### Which of the crystals of space group I4/mmm has the wanted elastic constant C11

Among 9 crystals of space group I4/mmm, we look for an elastic constant C11 of 476.61 GPa within 10.00 GPa. Candidates are run one after another, with PET-OMAD-S in UPET. The table lists the mean nearest-neighbour distance of each candidate from earlier calculations.

```
candidate  mean nearest-neighbour distance (Å)
Ba2CaN2                                   2.41
Sc2GaN3                                   2.15
ZrTa2C3                                   2.22
ScNi2Si2                                  2.38
YNi2Si2                                   2.43
Hf2NbC3                                   2.25
CaNi2P2                                   2.40
LaNi2Si2                                  2.47
Ca2ZnP2                                   2.45
```

For crystals of space group I4/mmm, those with a larger mean nearest-neighbour distance mostly have a lower elastic constant C11. We use this to choose the next candidate. First candidate: YNi2Si2, with 230.58 GPa. This is too low, so we pick a crystal with a smaller mean nearest-neighbour distance: Hf2NbC3, at 2.25 Å. It gives 457.84 GPa. The linear estimate is a mean nearest-neighbour distance of about 2.24 Å. The closest remaining candidate is ZrTa2C3, at 2.22 Å, which gives 471.22 GPa. That is the crystal we were after. The search ends.